The aim is to find, among 13 crystals that contain lithium, a crystal whose density equals 3.01 g/cm³ to within 0.20 g/cm³. Candidates are evaluated successively by PBEsol calculations with GPAW. Known values of mean atomic mass for the candidates are given below.

```
candidate       structure  mean atomic mass (u)
Li4MnF7             F-43m                    18
Li9Bi2Sb             Immm                    50
SrLiAl2InP4         P-42m                    43
SrLi2Ta2Se7        I4/mmm                    85
LiMg                 R-3m                    16
CaLiNiP2            I-4m2                    34
NaLi3H4              Pmmm                     6
Li2BrCl            P4/mmm                    32
LiCdSn           P6_3/mmc                    79
LiAlH4             I4_1/a                     6
LiCdP        half-Heusler                    50
Cs2LiBiCl6         P4/mmm                    69
Li5LaSi4             P4/m                    29
```

The choice of the next candidate is informed by earlier results for crystals that contain lithium, in which the density tends to be higher where the mean atomic mass is higher. For the first candidate, Li5LaSi4, the calculation yields 2.77 g/cm³. The result being too low, the search proceeds to CaLiNiP2, whose mean atomic mass of 34 u is higher. It returns 3.82 g/cm³. A straight line through the last two results places the target at a mean atomic mass of about 30 u. Among the remaining candidates, Li2BrCl (32 u) comes closest and gives 2.94 g/cm³. Its result meets the target of 3.01 g/cm³, so this is the crystal that was looked for.